There are 13 iridium vacancies in crystals that contain silicon to choose from. We want a defect formation energy of 1.70 eV, with a tolerance of 0.10 eV. UPET computes one candidate at a time with PET-OMat-S. The maximum shifts of a host atom below are taken from earlier calculations, one per candidate.

| candidate | crystal structure | defect | max. shift of a host atom (Å) |
|---|---|---|---|
| Sc4Ir7Si6 | Im-3m | Ir vacancy (6-fold site), cell of 33 atoms | 0.1 |
| Ti2PdIrSi4 | Pm | Ir vacancy, cell of 31 atoms | 0.9 |
| CoIrSi4 | P4/mmm | Ir vacancy, cell of 23 atoms | 0.1 |
| La2CuIr4Si3 | P-4m2 | Ir vacancy (site 2 of 3), cell of 29 atoms | 0.1 |
| LaIrSi3 | I4mm | Ir vacancy, cell of 24 atoms | 0.2 |
| ZnIr2Si2 | P-3m1 | Ir vacancy, cell of 29 atoms | 0.4 |
| PtIrSi2 | Pmc2_1 | Ir vacancy, cell of 31 atoms | 0.1 |
| ThIr2Si2 | P4/nmm | Ir vacancy (4-fold site), cell of 29 atoms | 0.1 |
| TiIrSi2 | Pmc2_1 | Ir vacancy, cell of 31 atoms | 1.0 |
| TiIrSi | Pnma | Ir vacancy, cell of 23 atoms | 0.2 |
| NiIrSi2 | Pmm2 | Ir vacancy, cell of 31 atoms | 0.1 |
| CoIrSi2 | P2_1 | Ir vacancy, cell of 31 atoms | 0.2 |
| Zr2PtIr3Si4 | P-4m2 | Ir vacancy (5-fold site), cell of 39 atoms | 0.2 |

Earlier results for iridium vacancies in crystals that contain silicon show a pattern. Those with a larger maximum shift of a host atom mostly have a lower defect formation energy. This guides the choice.

The Ir vacancy in LaIrSi3 is calculated first. Its defect formation energy is 3.89 eV. This is too high. So a crystal with a larger maximum shift of a host atom comes next. That is the Ir vacancy in Ti2PdIrSi4, with a maximum shift of a host atom of 0.9 Å. It gives 1.65 eV. This crystal is the one we were looking for. The search ends.